We seek the biaxial strain in the (11-20) plane at which Si (P6_3/mmc) has a mean nearest-neighbour distance of 2.332 Å, to within 0.003 Å, and we use r2SCAN in the unnamed code to find it. The setting must come from the list -3.6, -2.4, -1.2 and 0 %, as these are the only values at which a run is possible.

At 0 %, the starting point, the calculation yields 2.353 Å.

So far the value is too high. Given that stretching a crystal usually moves its atoms apart, the search turns to −1.2 %, where the calculation yields 2.333 Å.

The result is close enough to the target of 2.332 Å, so no further run is needed.